# Identifying which of the crystals that contain phosphorus meets a set volume per atom

Calculations with LDA in CP2K were run on one candidate at a time to find which of 10 crystals that contain phosphorus had a volume per atom of 25.496 Å³, within 0.400 Å³. For each candidate, the mean atomic mass was known beforehand:

| candidate | structure | mean atomic mass (u) |
|---|---|---|
| In4As3P | P-43m | 89 |
| Al5SbAs2P2 | Imm2 | 47 |
| Mg2PCl | P-6m2 | 29 |
| P4SeS5 | Cm | 36 |
| Al2GaSb2P | P3m1 | 66 |
| Al10GaInP6N6 | P1 | 30 |
| CoPSe3 | R-3 | 65 |
| Ni3Si5P | P3m1 | 39 |
| AlIn5P2N4 | Cm | 60 |
| AlInAsP | Pmm2 | 62 |

The choice was guided by earlier results for crystals that contain phosphorus: in most of them, a higher mean atomic mass came with a larger volume per atom.

The search began with Al5SbAs2P2, whose volume per atom came out as 22.452 Å³. The result was below the target, so the next candidate had a higher mean atomic mass. This was AlIn5P2N4 (60 u), which gave 16.991 Å³. Against the rule of thumb, the value for AlIn5P2N4 lay further from the target, so mean atomic mass was not all that counted. More candidates followed. To bring the value up toward the target, In4As3P was taken next for its higher mean atomic mass of 89 u. The result was 26.931 Å³. The value was too high. The search moved to a lower mean atomic mass with Al2GaSb2P (66 u), which gave 25.235 Å³. This crystal met the tolerance, and the search ended with it. In total, four runs were made.